Which of 15 crystals that contain copper reaches a maximum zone-centre phonon frequency without LO shift of 235 cm⁻¹, to within 6 cm⁻¹? Candidates are calculated in turn with PET-OMat-S in UPET.

Earlier calculations provide the mean nearest-neighbour distance of all candidates, as summarized below.

| candidate | structure | mean nearest-neighbour distance (Å) |
|---|---|---|
| FeCu5Sn6 | R-3 | 2.5823 |
| VCu8 | I4/mmm | 2.5598 |
| Al3CuAs2Se2 | P-4m2 | 2.4520 |
| Cu3Ir | Fm-3m | 2.5435 |
| Al5Ni3Cu2 | P4/mmm | 2.5105 |
| Co6CuPd | Pmm2 | 2.4650 |
| HfTiCuSb3 | Pmm2 | 2.8436 |
| GaCu2AgSe4 | I-42m | 2.4369 |
| MnCuSe2 | P3m1 | 2.4134 |
| TiCuAg2 | P3m1 | 2.7381 |
| Ca2GaCuSe4 | I-42m | 2.5689 |
| Mg4Cu4Se3S5 | R3m | 2.3699 |
| TiNb2Cu6Pt | P4mm | 2.6064 |
| CoNi2Cu4Pt | P4mm | 2.4707 |
| Th2Cu | I4/mcm | 3.0218 |

The choice is guided by earlier results for crystals that contain copper: in these, a larger mean nearest-neighbour distance mostly comes with a lower maximum zone-centre phonon frequency without LO shift. The first candidate is Mg4Cu4Se3S5, with a maximum zone-centre phonon frequency without LO shift of 367 cm⁻¹. Since the result exceeds the target, the next choice is TiCuAg2, whose mean nearest-neighbour distance of 2.7381 Å is larger. It yields 236 cm⁻¹. This crystal meets the target of 235 cm⁻¹, so the search ends after two runs.